**Determination of the strain along [11-20] under uniaxial stress at which AlN (wurtzite) attains a prescribed minimum direct gap**

The aim is to find the strain along [11-20] under uniaxial stress that brings the minimum direct gap of AlN (wurtzite) to 4.98 eV, within 0.01 eV. This is done by a sequence of calculations with r2SCAN+D3(BJ) in VASP. All calculations were performed on structures that had been relaxed with PBEsol beforehand. The settings open to calculation are restricted to -2.4, -1.6, -0.8 and 0 %.

The starting point is 0 %, for which 4.86 eV is found. A value that is too low was obtained in the first run, which used the end point of the range of settings. The remaining settings all lie on one side of it, and −0.8 % is taken next. It gives 4.92 eV.

If the last two runs are joined by a straight line, the target is reached at about −1.60 %. The nearest setting that can be used is −1.6 %, where the value is 4.98 eV. With this result the target of 4.98 eV is reached within the tolerance, and the search is ended.